We search for the biaxial strain in the (001) plane that gives CdO (rock salt) a density of 8.02 g/cm³ within 0.01 g/cm³. The density is calculated with TM in VASP 6.6.1. Only the settings -1.6, -0.8, 0, +0.8 and +1.6 % are available for calculation.

At 0 %, the first run yields 8.09 g/cm³. The last result was too high. The relevant physical fact is that stretching a crystal usually lowers its density. Accordingly, +1.6 % was chosen next. This run gave 7.95 g/cm³.

From a straight line through the last two results, the target lies at about +0.80 %. The next run is at +0.8 % and gives 8.02 g/cm³. The deviation from 8.02 g/cm³ is within the tolerance. In total, the search took three runs.

The following table gives every run described above, in the order of execution.

```
strain (%)  density (g/cm³)
0                      8.09
1.6                    7.95
0.8                    8.02
```